# Search among crystals that contain nitrogen for a chosen band gap

Among 9 crystals that contain nitrogen, which has a band gap of 4.327 eV, within 0.100 eV? To find out, we calculated the band gap of one candidate at a time with r2SCAN in the unnamed code. The geometries entering these calculations come from a prior relaxation with PBE. Before the search, the mean atomic mass of each candidate was already available. It is listed below.

| candidate | structure | mean atomic mass (u) |
|---|---|---|
| AlGaIn3As3N2 | Cm | 69.39 |
| YInN2 | Imm2 | 57.94 |
| ZrHf2Nb2N5 | Imm2 | 70.41 |
| Sc3GaInN5 | Cm | 38.94 |
| YAlN2 | C2/m | 35.98 |
| AlBN2 | P3m1 | 16.45 |
| Zr3Sn3N8 | Imm2 | 52.99 |
| Ta3CN2 | Amm2 | 97.15 |
| Al3Ga2BN6 | Cm | 26.27 |

The choice is guided by earlier results for crystals that contain nitrogen: those with a higher mean atomic mass mostly have a smaller band gap.

We started with Sc3GaInN5, which gives 1.864 eV. The result falls short of the target, which points to a crystal with a lower mean atomic mass. For AlBN2, with 16.45 u, the value is 4.324 eV. That matches the target of 4.327 eV, so this is the crystal sought, found after two runs.